# Search for the biaxial strain in the (110) plane that yields a target minimum direct gap in BaTiO3 (P4mm)

A target minimum direct gap of 2.343 eV for BaTiO3 (P4mm), within 0.009 eV, is approached by varying the biaxial strain in the (110) plane, with each run computed using PBE in VASP 6.6.1. No settings other than 0, +1, +2 and +3 % were available for the calculations.

The search is started at +1 %, where 2.290 eV is obtained.

Since the value is too low and its dependence on the setting is not yet known, a run at +3 % is added, giving 2.155 eV.

A straight line through the last two runs reaches the target at about +0.2 %. The nearest available setting, 0 %, gives 2.344 eV.

With this value, the target of 2.343 eV is reached within the tolerance after three runs, and the search was stopped.